For BaTiO3 (P6_3/mmc), the strain along [0001] under uniaxial stress is sought at which the band gap comes to 2.22 eV, with a tolerance of 0.01 eV. The runs are r2SCAN calculations performed in the unnamed plane-wave code. The calculations were performed on structures relaxed beforehand with PBE. The available runs are restricted to -2, -1, 0, +1 and +2 %, and no intermediate settings can be computed.

Starting at 0 %, the calculation returns 2.19 eV. This is below the target. To establish which way the value changes, a second run is made at −1 %, with the result 2.16 eV. The straight line through the two most recent results meets the target at roughly +1.0 %. At +1 %, the nearest setting that can be used, the calculation gives 2.22 eV. With this result inside the tolerance, the search ends.